At which pressure does the minimum direct gap of LuNbO4 (P-4m2) come to 2.266 eV, within 0.007 eV? This is found out here by a series of calculations with PBE, carried out in Quantum ESPRESSO. Runs are restricted to a fixed set of settings, namely 0, 5, 10, 15 and 20 GPa.

A value of 2.243 eV is found in the first run, which is made at 15 GPa.

Since the value is too low and the right direction is not yet known, a second run is made at 5 GPa. This gives 2.176 eV.

A linear estimate from the last two runs puts the target at about 18.4 GPa. Since the nearest setting that can be used is 20 GPa, the next run is made there. It gives 2.264 eV.

This is within the tolerance, so the search is complete.